This section searches for the biaxial strain in the (001) plane that gives Al2GaIn3Sb6 (P-4m2) a volume per atom of 32.0 Å³, within 0.1 Å³, using PBEsol in GPAW. In this workflow the setting can take the values -2, -1, 0, +1 and +2 % and nothing in between.

The search begins with a run at 0 %, which gives 31.4 Å³.

The next run uses +1 %. It was chosen because the value so far is too low and because stretching a crystal usually gives it more volume. The result is 31.7 Å³.

A straight line through the last two runs reaches the target at about +2.0 %. The nearest setting available is +2 %, which gives 32.0 Å³.

Since this is close enough to 32.0 Å³, within the tolerance, no further runs are needed. The search took three runs in total.

The runs from this workflow are gathered in the table below, in the order of execution.

\begin{tabular}{lr}
\hline
strain (\%) & volume per atom (Å³) \\
\hline
0 & 31.4 \\
1 & 31.7 \\
2 & 32.0 \\
\hline
\end{tabular}